Which of 10 crystals of four elements has a maximum zone-centre phonon frequency without LO shift of 141.10 cm⁻¹, within 30.00 cm⁻¹? Maximum zone-centre phonon frequency without LO shift is calculated for one candidate at a time with PBEsol in Quantum ESPRESSO 7.5. The following table lists the known mean atomic mass of each candidate.

```
candidate           mean atomic mass (u)
BaSrPI (R3m)                          96
Y2ScGaN4 (C2/m)                       44
Ba2MnWO6 (Fm-3m)                      61
V2SiS2N2 (P-6m2)                      32
Ba2CaMoO6 (Fm-3m)                     51
K3BaSe2Br (P4/mmm)                    70
B4AsPN2 (P-42m)                       22
VMoSiC (P3m1)                         47
CsRbClF (P4/mmm)                      68
KAlC2O6 (R-3)                         19
```

Earlier results for crystals of four elements show that those with a higher mean atomic mass mostly have a lower maximum zone-centre phonon frequency without LO shift. This guides the choice of candidates.

1. VMoSiC is calculated first. Result: 655.22 cm⁻¹.
2. Too high. Next candidate with a higher mean atomic mass: K3BaSe2Br (70 u), result 138.61 cm⁻¹.

Search complete: this crystal meets 141.10 cm⁻¹.